Which of 11 single layers has an effective electron mass of 0.437 mₑ, within 0.010 mₑ? The effective electron mass is calculated with PBE+D3(BJ) in CP2K 2026.2, one candidate at a time.

From earlier calculations, the minimum direct gap is already known for each candidate:

| candidate | minimum direct gap (eV) |
|---|---|
| GeSn2Se6 | 0.354 |
| LaIO | 3.892 |
| SnSe2 | 1.129 |
| GaIn3Te2Se2 | 1.230 |
| SI2O6 | 2.193 |
| BiSb3Te2Se4 | 1.118 |
| GeSn3S8 | 1.226 |
| BiSb3Te6 | 0.941 |
| In4TeSe2S | 1.432 |
| LuBiS2O | 0.949 |
| AlGaIn2Te2Se2 | 1.227 |

In earlier results for single layers, crystals with a larger minimum direct gap mostly show a larger effective electron mass. That is the rule used here to select candidates. First, GeSn3S8 is calculated, giving 0.393 mₑ. Too low. A larger minimum direct gap is needed, so In4TeSe2S (1.432 eV) is next, giving 0.198 mₑ. Against the rule of thumb, In4TeSe2S takes the result further from the target. Clearly minimum direct gap is not the only factor, and the search continues. Since the result is too low, we pick a crystal with a larger minimum direct gap, namely LaIO (3.892 eV), and get 0.437 mₑ. That is within the tolerance, so this crystal is the answer, found after three runs.